### The volume per atom of Li9BiSb2 (Immm) versus the biaxial strain in the (001) plane, and where it meets the target

The question is at which biaxial strain in the (001) plane the volume per atom of Li9BiSb2 (Immm) reaches 17.27 Å³, within 0.05 Å³. I answered it with calculations using PBEsol in SIESTA 5.4.2. As for the grid, it covers -1.5, -0.75, 0, +0.75 and +1.5 % and nothing in between, since no other settings could be run.

Starting at 0 %, the result is 17.77 Å³. Here the physics helps: stretching a crystal usually gives it more volume. With the current value too high, the search moves to −0.75 %, giving 17.52 Å³. From a linear estimate through the last two runs, the target should be near −1.50 %. The closest available setting, −1.5 %, gives 17.28 Å³. With that, the target is met within tolerance and no further runs are needed.